To find a crystal among 13 crystals that contain cobalt with a longitudinal speed of sound of 6.401 km/s, within 0.090 km/s, the candidates were calculated one by one with SevenNet-l3i5, using SevenNet. Before the search, the mean nearest-neighbour distance of every candidate was available from earlier work, and these values were tabulated as follows.

```
candidate           mean nearest-neighbour distance (Å)
Sc2CoGeN4 (P-6m2)                                 1.989
CoAgSb4 (P2_1/c)                                  2.582
CoNi2Rh (C2/m)                                    2.491
Co2Ni2RuSi10 (R3m)                                2.315
Co3Ni2Ru (P-3m1)                                  2.483
Co2Cu (I4/mmm)                                    2.451
Zr4CoPt3Si4 (Pm)                                  2.545
CoNiCu2 (P4mm)                                    2.486
TiCoAuMo (P4mm)                                   2.631
Co2NiCuSn4 (C2/m)                                 2.553
Mn3Fe9Co4 (Pmmm)                                  2.444
MnCo5Pt2 (I4/mmm)                                 2.596
FeCoNi3Pd3 (P-4m2)                                2.568
```

For crystals that contain cobalt, a larger mean nearest-neighbour distance had mostly coincided with a lower longitudinal speed of sound in earlier results, so candidates were selected with this in mind. For the first candidate, Co3Ni2Ru, the calculation gave a longitudinal speed of sound of 5.968 km/s. To bring the value up, the search moved to a smaller mean nearest-neighbour distance: Mn3Fe9Co4, with 2.444 Å, gave 5.582 km/s. For Mn3Fe9Co4 the result went the wrong way, which showed that the mean nearest-neighbour distance alone did not determine the outcome. The search was nevertheless continued. As the result lay below the target, Co2Ni2RuSi10 was taken next for its smaller mean nearest-neighbour distance of 2.315 Å, and it gave 6.402 km/s. It was thus the crystal the search had aimed at, and no further candidates were examined.